The question is at which strain along [0001] under uniaxial stress the mean nearest-neighbour distance of Sc4AlN5 (R-3m) comes to 2.201 Å to within 0.001 Å. It is answered by calculations with PET-MAD-S 1.6 in UPET. Calculations can be carried out at the following settings only: -2.4, -1.2, 0, +1.2 and +2.4 %.

The first run is made at 0 % and gives 2.189 Å. The current result is too low. It is known that stretching a crystal usually moves its atoms apart, so the search moves to +1.2 %, where the value is 2.195 Å. A straight line through the last two runs reaches the target at about +2.4 %. The nearest available setting is +2.4 %, which gives 2.201 Å. With this result inside the tolerance, the search is concluded.